### Among films that contain hafnium, a crystal with the wanted density of states near the Fermi level

We are looking among 13 films that contain hafnium for one with a density of states near the Fermi level of 0.8 states/eV per atom, to within 0.1 states/eV per atom. Each candidate is calculated separately with PBEsol in GPAW. The following table collects the mean nearest-neighbour distance of the candidates from earlier calculations.

```
candidate       crystal structure                    film  mean nearest-neighbour distance (Å)
HfCu(110)               CsCl type                   4.5 Å                                2.609
HfTiSi4(110)                 F222                   8.5 Å                                2.535
HfTiSi2(010)               Pmc2_1                  15.3 Å                                2.506
ZrHfNi2(001)                    –  8 Å, Zr at the surface                                2.549
HfTaCrN3(010)                Imm2                   4.4 Å                                2.104
HfVSi(100)                 P4/nmm                   5.4 Å                                2.551
Hf2TiN3(10-10)              P-3m1                   5.4 Å                                2.022
HfRu(110)               CsCl type                   9.1 Å                                2.709
HfGe2(010)                   Cmcm                   7.4 Å                                2.708
HfN(001)                rock salt                  13.5 Å                                2.205
Hf2Ag(001)                 I4/mmm                   5.9 Å                                2.920
HfTiNb2C4(010)               C2/m                   4.7 Å                                2.146
ZrHf2C3(010)                 Immm                   6.9 Å                                2.267
```

Earlier results for films that contain hafnium show that those with a larger mean nearest-neighbour distance mostly have a higher density of states near the Fermi level. We use this to guide the choice among the candidates.

1. We begin with HfCu(110) and obtain 1.5 states/eV per atom.
2. The result is above the target. We move to a smaller mean nearest-neighbour distance and pick ZrHf2C3(010) (2.267 Å), which gives 0.2 states/eV per atom.
3. From the two latest results, a straight line gives a mean nearest-neighbour distance of roughly 2.425 Å. Among those left, HfTiSi2(010) is nearest with 2.506 Å, and its result is 0.6 states/eV per atom.
4. Drawing a straight line through the last two points, we expect the target near a mean nearest-neighbour distance of 2.625 Å. So we take HfVSi(100) (2.551 Å) and get 1.0 states/eV per atom.
5. That is too high, so next we take a crystal with a smaller mean nearest-neighbour distance: HfTiSi4(110), whose mean nearest-neighbour distance is 2.535 Å. It gives 0.6 states/eV per atom.
6. To bring the value up we choose a larger mean nearest-neighbour distance: ZrHfNi2(001) has 2.549 Å and gives 0.8 states/eV per atom.

The result lies within the tolerance, so this crystal is the one we wanted.